Pressure as a handle on the mean nearest-neighbour distance of GaAl3N4 (P-43m)

For GaAl3N4 (P-43m), we want the pressure that gives a mean nearest-neighbour distance of 1.8491 Å within 0.0030 Å. Calculations with r2SCAN in VASP 6.6.1 settle this. Only the settings 0, 5, 10 and 20 GPa are available for runs.

Starting at 0 GPa, we get 1.8985 Å. Because pressure usually brings the atoms closer together, a value that is too high calls for 10 GPa next. This run gives 1.8709 Å. A linear estimate from the last two runs puts the target near 17.9 GPa. We run at 20 GPa, the closest setting available, and get 1.8476 Å. This meets the target of 1.8491 Å within the tolerance, so no further runs are needed. In total the search took three runs.